This search looked for the biaxial strain in the (0001) plane that gave TiPBr (P-6m2) a volume per atom of 23.15 Å³, within 0.06 Å³. The volume per atom was calculated with rVV10, using Quantum ESPRESSO. For this question, the available settings were -1.5, -0.75, 0, +0.75 and +1.5 %, and each run used one of these values.

A first run was made at +1.5 %. It gave 24.02 Å³. At this point the value was too high. From physics, stretching a crystal usually gives it more volume. Following this, 0 % was run next and gave 23.44 Å³.

A straight line through the last two runs reached the target at about −0.75 %. The nearest available setting was −0.75 %, which gave 23.16 Å³. The result was within the tolerance, and the search ended here after three runs.